# Screening crystals of three elements for a chosen value of elastic constant C11

The question is which of 9 crystals of three elements reaches an elastic constant C11 of 78 GPa within 5 GPa. Each candidate gets its own PET-MAD-S 1.6 calculation in UPET.

Below is the volume per atom of each candidate, taken from earlier calculations.

```
candidate         volume per atom (Å³)
Ge4SeS7 (R3m)                   19.896
K5AgTe3 (P-62m)                 43.807
GeSn5C2 (R3m)                   22.191
LiAgH3 (R3c)                     9.313
TiWGe2 (P4mm)                   15.531
Al5In3Sb8 (P3m1)                31.467
Y2MgSb2 (P4/mbm)                26.875
ZnPtAs2 (R3m)                   21.853
In2CS (R-3m)                    16.809
```

Among crystals of three elements, a larger volume per atom has mostly gone with a lower elastic constant C11 in earlier results, so I let that guide which candidate to try.

The first candidate is ZnPtAs2, and its elastic constant C11 comes out as 95 GPa. To bring the value down I go to a larger volume per atom: GeSn5C2 at 22.191 Å³ gives 89 GPa. That is too high, so I take a crystal with a larger volume per atom: Y2MgSb2, with 26.875 Å³. It gives 79 GPa. The result is close enough to 78 GPa, which makes this the crystal I was after.